Which pressure gives the wanted mean nearest-neighbour distance for Zr3Si3N8 (C2)

The mean nearest-neighbour distance of Zr3Si3N8 (C2) should come to 1.795 Å, within 0.001 Å. The question is which pressure achieves this. Runs with PBEsol in Quantum ESPRESSO are used to find out. Settings are fixed in advance. They are 0, 4, 8 and 12 GPa, and runs are possible at these only.

A first calculation at 8 GPa gives 1.790 Å. The value so far is too low. It is known that pressure usually brings the atoms closer together. The next setting is therefore 0 GPa. It gives 1.801 Å. The last two runs suggest, on a straight line, a setting of about 4.4 GPa. The nearest available one is 4 GPa. At 4 GPa, the value is 1.795 Å. This is within the tolerance. The search ends.